The question is which of 9 crystals that contain silicon has a maximum zone-centre phonon frequency without LO shift of 945.00 cm⁻¹, within 20.00 cm⁻¹. The maximum zone-centre phonon frequency without LO shift is calculated with PBEsol in Quantum ESPRESSO, for one candidate at a time.

Earlier calculations give the mean nearest-neighbour distance for every candidate. They are listed below.

| candidate | structure | mean nearest-neighbour distance (Å) |
|---|---|---|
| BeSiN2 | Pna2_1 | 1.7461 |
| LaIr3Si2 | P6/mmm | 2.5734 |
| Si3GeC4 | P3m1 | 1.8946 |
| WSi2 | P6_222 | 2.5602 |
| HfSiGe2O8 | Cmmm | 1.8615 |
| Ti2TaSi6 | C222 | 2.5510 |
| ZrSiO4 | I4_1/amd | 1.7142 |
| TiSiO4 | F-43m | 1.6543 |
| Si4SnC5 | I-4 | 1.9125 |

Among crystals that contain silicon, the mean nearest-neighbour distance and the maximum zone-centre phonon frequency without LO shift mostly move in opposite directions. So a larger mean nearest-neighbour distance points to a lower maximum zone-centre phonon frequency without LO shift. This guides the next choice.

The first candidate is Si3GeC4. Its maximum zone-centre phonon frequency without LO shift comes out as 896.61 cm⁻¹. The value is too low. So the search moves to a smaller mean nearest-neighbour distance. The next candidate is BeSiN2 (1.7461 Å), which gives 931.35 cm⁻¹. The value is close enough to 945.00 cm⁻¹. This crystal is therefore the answer.